For 10 crystals that contain tin, the question is which one has a bulk modulus of 163 GPa, give or take 7 GPa. The bulk modulus of each candidate is calculated in turn with MACE-MPA-0 in MACE. For each candidate, the mean nearest-neighbour distance is already known from earlier calculations:

```
candidate,structure,mean nearest-neighbour distance (Å)
GeSnS4,P222_1,2.3052
SiSn3O8,P2,1.9132
Mn3Ni3Sn2,Pm,2.5668
GeSnSb4Te8,C2/m,3.0115
Li2ZnSnS4,I-4,2.3934
Ni2AgSn,Pmm2,2.6804
SnSiO4,Cmmm,1.8531
TiMn2SnO6,R3,2.0259
Si5Sn2C,Cm,2.1707
FeSn2,P4/mmm,2.7532
```

Guided by earlier results for crystals that contain tin, the search assumes that a larger mean nearest-neighbour distance mostly means a lower bulk modulus.

A first calculation for Mn3Ni3Sn2 yields a bulk modulus of 105 GPa.

With the result too low, GeSnS4 follows, having a smaller mean nearest-neighbour distance of 2.3052 Å. It gives 18 GPa.

Contrary to the rule of thumb, GeSnS4 took the value further from the target. Clearly mean nearest-neighbour distance does not decide everything, and the search continues. With the result too low, SiSn3O8 follows, having a smaller mean nearest-neighbour distance of 1.9132 Å. It gives 201 GPa.

A straight line through the last two results puts the target at a mean nearest-neighbour distance of about 1.9946 Å. Of the remaining candidates, TiMn2SnO6 comes nearest (2.0259 Å), and it gives 163 GPa.

The search ends here, since this crystal meets the target of 163 GPa.